The aim here is to find the share of Ga replaced by B at which AlGa2InP4 (Amm2) has a formation energy of -0.23 eV/atom, give or take 0.02 eV/atom, using calculations with r2SCAN in the unnamed plane-wave code. The choice is limited, as the calculations can be carried out only at 0, 25, 50, 75 and 100 %.

Starting at 25 %, we obtain -0.41 eV/atom.

That is too low, and a single run does not show which way to go, so a second is made at 50 %. It gives -0.32 eV/atom.

Drawing a straight line through the two most recent results puts the target near 75 %. We run at 75 %, the closest setting on offer, and get -0.23 eV/atom.

That is within the tolerance, so the search stops here.